Target estimated Vickers hardness among crystals that contain indium

Among 9 crystals that contain indium, one with an estimated Vickers hardness of 5.6 GPa ± 0.1 GPa is to be found. PBE calculations in VASP 6.6.1 are made for one candidate at a time. Values of formation energy, known for each candidate from previous calculations, are summarised in the following table.

| candidate | structure | formation energy (eV/atom) |
|---|---|---|
| Ga2In3P5 | I-4m2 | -0.284 |
| AlGa3InSb5 | R3m | -0.137 |
| GaInP2 | P-4m2 | -0.303 |
| Al3InSb2P2 | Pmm2 | -0.262 |
| AlGaIn2P4 | Pmm2 | -0.359 |
| Al4InAs2P3 | R3m | -0.483 |
| AlGaInAsP2 | Pmm2 | -0.387 |
| GaIn2As2P | Imm2 | -0.262 |
| Ga5InP6 | Cm | -0.368 |

For crystals that contain indium, earlier results indicate that the estimated Vickers hardness is mostly lower when the formation energy is higher. This trend was applied when selecting candidates.

1. The search is started with Al3InSb2P2. Its estimated Vickers hardness is found to be 4.9 GPa.
2. The result is below the target. AlGaIn2P4, whose formation energy is lower (-0.359 eV/atom), is calculated next, and 5.8 GPa is obtained.
3. With the result above the target, GaInP2 is calculated next, as its formation energy of -0.303 eV/atom is higher. This yields 5.9 GPa.
4. Against the rule of thumb, GaInP2 led further from the target, which shows that more than the formation energy matters. The search is continued nonetheless. Since the value is too high, a higher formation energy is looked for. Ga2In3P5 (-0.284 eV/atom) is chosen and gives 5.6 GPa.

Ga2In3P5 meets the target with 5.6 GPa, after four runs.